Screening crystals that contain germanium for a chosen density

The task: among 16 crystals that contain germanium, find one with a density of 3.602 g/cm³, give or take 0.200 g/cm³. Each candidate is calculated separately with PET-OMAD-S, using UPET. The table below gives the mean atomic mass of each candidate, which is known beforehand.

| candidate | mean atomic mass (u) |
|---|---|
| ZrTaGe2 (R-3m) | 104 |
| TiGe3 (I4/mmm) | 66 |
| Ni5Ge3 (C2/c) | 64 |
| Si5Ge3 (Pmm2) | 45 |
| ZrTaV2Ge2 (P4mm) | 87 |
| PdPtGe2 (Pmc2_1) | 112 |
| Cd2SiGeAs3P (P1) | 73 |
| Si6GeC5 (Cm) | 25 |
| Ge9Pb (Cm) | 86 |
| TiPd2PtSi3Ge (Pm) | 77 |
| SrZnCuGe2 (I-4m2) | 72 |
| Cd4Ge4As3P5 (Cm) | 70 |
| Ge3C (Pmn2_1) | 57 |
| La6GaIn8Ge (I4/m) | 118 |
| Mg2GeSnSe6 (R3) | 71 |
| SiGe2 (I4/mmm) | 58 |

Among crystals that contain germanium, a higher mean atomic mass has mostly gone with a higher density in earlier results, which tells us where to look.

First up is TiGe3, with a result of 6.740 g/cm³. Too high a result points to a lower mean atomic mass, and Si6GeC5, at 25 u, is calculated next, yielding 3.546 g/cm³. That matches the target of 3.602 g/cm³, so the search ends with this crystal.